## Finding the thickness of a film with (010) faces that gives TaNbP4 (Cm) a chosen mean nearest-neighbour distance

I wanted to know at which thickness of a film with (010) faces the mean nearest-neighbour distance of TaNbP4 (Cm) reaches 2.3794 Å, within 0.0030 Å. I answered this with calculations using PET-MAD-S 1.6 in UPET. The answer has to come from runs at 4.9, 6.5, 8.1 and 9.7 Å, as I cannot run at any other setting.

At 4.9 Å, the first run gives 2.3475 Å.

At the extreme setting used first, the result was too low. I therefore turned to the remaining side and ran 6.5 Å, which gives 2.3804 Å. I accepted this value, since it lies within the tolerance, and made no further runs.